Calculations with PBE+D3(BJ) in VASP were run on one candidate at a time to find which of 14 crystals of space group P3m1 had a mean nearest-neighbour distance of 2.35 Å, within 0.01 Å.

The candidates and their known mean atomic mass were as follows.

\begin{tabular}{lr}
\hline
candidate & mean atomic mass (u) \\
\hline
AlGa4In3Te8 & 104.45 \\
Al2Ga5InTe8 & 96.14 \\
TaSn2SeS5 & 73.07 \\
Al4SeS3 & 35.38 \\
Ga2Tl2TeSe3 & 114.09 \\
VBiC2 & 70.99 \\
VW2MoS8 & 64.25 \\
Ti2WMoS8 & 52.67 \\
TiNbW2S8 & 63.74 \\
BiSbPI & 122.15 \\
Al2Tl2Se3S & 91.46 \\
W3SnSe7S & 104.59 \\
GaAlP2 & 39.66 \\
CdHgAsCl & 105.84 \\
\hline
\end{tabular}

Candidates were picked using a trend seen in earlier results for crystals of space group P3m1, where those with a higher mean atomic mass mostly showed a larger mean nearest-neighbour distance. For the first candidate, Ga2Tl2TeSe3, the calculated mean nearest-neighbour distance was 2.63 Å. To bring the value down toward the target, TaSn2SeS5 was taken next for its lower mean atomic mass of 73.07 u. The result was 2.56 Å. Being too high, the value called for a crystal with a lower mean atomic mass. GaAlP2, at 39.66 u, was chosen and gave 2.36 Å. The tolerance was met with this crystal, and the search ended.